Using VASP 6.6.1 and PBEsol, a series of runs was performed on InAlN2 (P3m1) to locate the share of N replaced by As at which its density equals 4.937 g/cm³ within 0.040 g/cm³. Only the following settings can be computed: 0, 12.5, 50, 75 and 100 %.

The search begins at 50 %, where the result is 5.306 g/cm³.

As the value exceeds the target and the direction is not yet known, the next run is placed at 12.5 %. It gives 5.408 g/cm³.

As the previous step moved away from the target, the search turns to 75 %, on the opposite side. The result is 4.930 g/cm³.

This result is close enough to the target, within the stated tolerance, and the search ends at this point.

By interpolation between the calculated points, the value 4.937 g/cm³ corresponds to approximately 74.5 %.